The exercise asked at which biaxial strain in the (001) plane the volume per atom of ZrHf2S6 (C2/m) reached 21.406 Å³, within 0.100 Å³. Calculations with PBE+D3(BJ) in the unnamed code were used to answer it. Only -4.5, -3, -1.5 and 0 % were open to calculation, so the answer had to be chosen from among these values.

Starting at 0 %, we found 21.706 Å³. At this stage the value was too high. It is known that stretching a crystal usually gives it more volume. The search therefore continued with −3 %, and the result was 20.760 Å³. Treating the last two results as lying on a straight line gave an estimate of about −1.0 %, so the next run was made at −1.5 %, yielding 21.214 Å³. The runs for −1.5 % and 0 %, neighbours among the available settings, lay on either side of 21.406 Å³. Both were outside the tolerance, so no setting was found. The nearer result was 21.214 Å³ for −1.5 %. Along a straight line between the two results, the target would have been reached at about −0.9 %.